## Screening crystals that contain oxygen for a target effective electron mass

The aim is to find, among 11 crystals that contain oxygen, one with an effective electron mass of 0.27 mₑ, within 0.02 mₑ. We calculate the effective electron mass for one candidate at a time with PBEsol in Quantum ESPRESSO. The crystal structures were relaxed with LDA before these calculations. From earlier calculations, the candidates have the following values of band gap:

```
candidate	band gap (eV)
BaZrO3 (cubic perovskite)	3.199
AlAgO2 (R-3m)	1.028
Sr2HfPbO6 (Amm2)	1.058
Na2CdSe2O6 (R-3m)	3.901
LiAlO2 (R-3m)	6.718
Mg3ZnO4 (P3m1)	2.152
Mg2HfPbO6 (Amm2)	0.976
LiLaSb2O7 (I-4m2)	0.356
Zr3HfO8 (C222)	4.037
Ba2HfPbO6 (P4/mmm)	0.657
BaTiO3 (R3m)	2.152
```

In earlier results for crystals that contain oxygen, the ones with a larger band gap have mostly had a larger effective electron mass too. We use this to pick the next candidate. First up is Mg2HfPbO6. Its effective electron mass comes out at 0.41 mₑ. That is too high, so next comes a crystal with a smaller band gap: LiLaSb2O7, at 0.356 eV. It gives 0.26 mₑ. This is the crystal the search was after, found after two runs.